## Searching crystals of space group R3m that contain nitrogen for a target minimum optical phonon frequency

Which of 9 crystals of space group R3m that contain nitrogen has a minimum optical phonon frequency of 81.28 cm⁻¹, within 3.00 cm⁻¹? We calculate the minimum optical phonon frequency with LDA in VASP, one candidate after another.

Earlier calculations give the mean nearest-neighbour distance of each candidate, as the following table lists.

| candidate | mean nearest-neighbour distance (Å) |
|---|---|
| CdGeN2 | 1.923 |
| AlBSbN | 1.832 |
| ZnSnN2 | 2.021 |
| B2PN | 1.673 |
| ZnGeN2 | 1.859 |
| AlBAsN | 1.780 |
| Ga4InN5 | 1.939 |
| Sc2GaIn2N5 | 2.212 |
| MgSnN2 | 2.031 |

The choice follows a trend from earlier results for crystals of space group R3m that contain nitrogen: where the mean nearest-neighbour distance is larger, the minimum optical phonon frequency is mostly lower.

1. The first candidate is MgSnN2, and its minimum optical phonon frequency comes out as 120.31 cm⁻¹.
2. The value exceeds the target, so we move to Sc2GaIn2N5, whose mean nearest-neighbour distance of 2.212 Å is larger. It gives 79.72 cm⁻¹.

With this value within the tolerance, the search has found its crystal after two runs.